Tuning the density of Bi (Cmce) by biaxial strain in the (001) plane

Using VASP 6.6.1 with PBE, we change the biaxial strain in the (001) plane for Bi (Cmce) until its density lies within 0.01 g/cm³ of 10.70 g/cm³. The available settings are -1, -0.5, 0, +0.5 and +1 %, and no others.

A first calculation at +0.5 % yields 10.57 g/cm³.

The current result is too low. Because stretching a crystal usually lowers its density, the step goes to 0 %. It gives 10.64 g/cm³.

The linear estimate from the last two runs is about −0.43 %, so the next run is at −0.5 %, the closest available setting: 10.70 g/cm³.

That meets the target 10.70 g/cm³ within the tolerance. Search complete after three runs.

Table of the runs described above, in the order made:

| strain (%) | density (g/cm³) |
|---|---|
| 0.5 | 10.57 |
| 0 | 10.64 |
| −0.5 | 10.70 |